## Finding the share of Ga replaced by In that gives Ga2SbAs (P-4m2) a chosen lattice parameter c

We want the share of Ga replaced by In at which Ga2SbAs (P-4m2) has a lattice parameter c of 6.1850 Å, give or take 0.0200 Å, and find it with PBEsol in GPAW 26.7.0. The runs are restricted to 0, 25, 50, 75 and 100 %. No other settings can be used.

At 100 %, the first value obtained is 6.2946 Å. The first setting tried sits at the edge of the range, and the result was too high. Only settings on one side are left to try. 75 % comes next and yields 6.1902 Å. This meets the target of 6.1850 Å within the tolerance, so no further runs are needed.